YScAlN3 (Imm2): the pressure needed for a target density

For YScAlN3 (Imm2), the pressure is sought that brings the density to 4.74 g/cm³, within 0.01 g/cm³, using BLYP calculations in VASP 6.6.1. The accessible settings are limited to 0, 4, 8 and 12 GPa.

Run one, at 0 GPa: 4.64 g/cm³. So far the result is too low. Because pressure raises the density, the search moves to 8 GPa. The result there is 4.84 g/cm³. A straight line through the two latest results meets the target near 4.0 GPa, so the next run uses 4 GPa and gives 4.74 g/cm³. This matches the target within the tolerance. The search ends here, after three runs.